**The biaxial strain in the (001) plane at which NbSF2 (P4/mmm) reaches a chosen mean nearest-neighbour distance**

For NbSF2 (P4/mmm), the aim was to find the biaxial strain in the (001) plane at which the mean nearest-neighbour distance reaches 2.11 Å, to within 0.01 Å. The calculations were made with MS2 in GPAW. As it stands, we can compute results at -4.5, -3, -1.5 and 0 % and at no other settings.

The starting point was -3 %, where the result was 2.07 Å. With the result too low, I relied on the fact that stretching a crystal usually moves its atoms apart. That points towards -1.5 %, which gave 2.09 Å.

A linear estimate based on the last two runs gives about 0.0 %, so I took the nearest available setting, 0 %. It gave 2.11 Å. As this is within the tolerance, no further runs were needed. The search took three runs in total.